At which strain along [100] under uniaxial stress does the volume per atom of TiMo5 (P4/mmm) reach 15.91 Å³, within 0.01 Å³? This is answered by calculations with EAM in LAMMPS 22 Jul 2025. We can perform runs at -2, -1, 0, +1 and +2 %, but at no other settings.

A first calculation at −1 % returns 15.78 Å³. Because stretching a crystal usually gives it more volume, a result that is too low tells us which side to search next. The protocol takes +1 % and obtains 15.91 Å³. The result lies close enough to the target of 15.91 Å³, and the search stops after two runs.